**Memo: share of Se replaced by O needed to reach a target maximum zone-centre vibration frequency for ZnSe (zinc blende)**

Question: at which share of Se replaced by O does the maximum zone-centre vibration frequency of ZnSe (zinc blende) reach 377.5 cm⁻¹, within 7.0 cm⁻¹? Calculations with PET-OMAD-S in UPET 0.3.1 are used to answer it. Only the following settings can be checked: 0, 25, 50, 75 and 100 %.

Run 1 was made at 0 % and gave 211.7 cm⁻¹. The first run used the setting at one end of the range, and its value came out too low. Only settings on one side remain, so 25 % is next. It gives 364.5 cm⁻¹. The last step went the right way but not far enough, so 75 %, further on, is next. It gives 437.0 cm⁻¹. Since the results at 25 % and 75 % bracket the target, the next run is at 50 %, which lies between them. Result: 398.1 cm⁻¹. Between 25 % and 50 %, which are adjacent settings, the results straddle the target of 377.5 cm⁻¹. Neither falls within tolerance, so the search stops with no setting found. 25 % comes closest with 364.5 cm⁻¹, and a straight line between the two results gives roughly 35 %.